I looked for a minimum direct gap of 2.22 eV, within 0.09 eV, among 10 crystals that contain boron. Each candidate was calculated in turn, using LDA in SIESTA. I didn't relax the structures with the method used here. They had been relaxed with PBEsol beforehand. The mean atomic mass is already known for every candidate. Here it is:

| candidate | structure | mean atomic mass (u) |
|---|---|---|
| In2BN3 | P6_3mc | 47.08 |
| Ca3BN3 | P4/mmm | 24.72 |
| Ga2BP3 | P3m1 | 40.53 |
| Al2GaBAs4 | P-42m | 54.27 |
| BP | wurtzite | 20.89 |
| Al2BP3 | I-4m2 | 26.28 |
| Li2GaBO4 | C2/m | 19.80 |
| ScAlB2N4 | P3m1 | 18.70 |
| Ga2B3P5 | Imm2 | 32.67 |
| Al3BSb4 | P-4m2 | 72.35 |

Among crystals that contain boron, a higher mean atomic mass mostly goes with a smaller minimum direct gap. That guides the choice here.

Al2GaBAs4 came first, with a result of 1.05 eV. The value was too low, so the next candidate needed a lower mean atomic mass. Ga2B3P5 has 32.67 u. Its result was 0.66 eV. Ga2B3P5 went the wrong way, despite the rule of thumb. Mean atomic mass clearly isn't the whole story. The search continued. As the result is too low, a candidate with a lower mean atomic mass is taken next. For ScAlB2N4 (18.70 u), the calculation gives 2.18 eV. ScAlB2N4 comes out at 2.18 eV, which meets the target. That took three runs.